## Determination of the thickness of a film with (001) faces that gives BaO2 (I4/mmm) a specified band gap

This memo describes a search for the thickness of a film with (001) faces at which BaO2 (I4/mmm) has a band gap of 3.07 eV, with a tolerance of 0.02 eV. The calculations use r2SCAN+rVV10 in VASP. Calculations are available only at the following settings: 3.4, 6.9, 10.3 and 13.7 Å.

At 10.3 Å, the initial run gives 2.77 eV. With the value too low and only one run available, the correct direction is unknown. A run at 3.4 Å gives 3.07 eV. The result agrees with the target of 3.07 eV within the tolerance, so no further runs are needed.